For Li2MnO3 (C2/m), the pressure giving a lattice parameter c of 4.857 Å (within 0.007 Å) is determined by LDA calculations in VASP 6.6.1. Runs can be made at 0, 3, 6, 9 and 12 GPa and at no other settings.

The run at 0 GPa comes first and gives 4.905 Å.

As the value is too high and pressure usually shortens the lattice parameters, the next run uses 3 GPa. The result is 4.862 Å.

This lies within the tolerance, and the search is complete.